# Adjusting biaxial strain in the (001) plane to set the density of CoPt3O6 (Cmmm)

The aim is to find the biaxial strain in the (001) plane at which the density of CoPt3O6 (Cmmm) equals 11.523 g/cm³ to within 0.009 g/cm³. Calculations were performed with LDA in SIESTA 5.4.2. The computed settings are restricted to -1.5, -1, -0.5 and 0 %.

Starting at 0 %, the calculation gives 11.455 g/cm³. The result is too low. The side of the next step is fixed by the fact that stretching a crystal usually lowers its density, and the run at -0.5 % gave 11.498 g/cm³. Drawing a straight line through the last two points places the target at about -0.79 %. The run at -1 %, the nearest available setting, gives 11.545 g/cm³. The results at the neighbouring settings -1 % and -0.5 % enclose the target of 11.523 g/cm³, and both miss it by more than the tolerance. The closest value, 11.545 g/cm³, belongs to -1 %. Linear interpolation places the target near -0.77 %.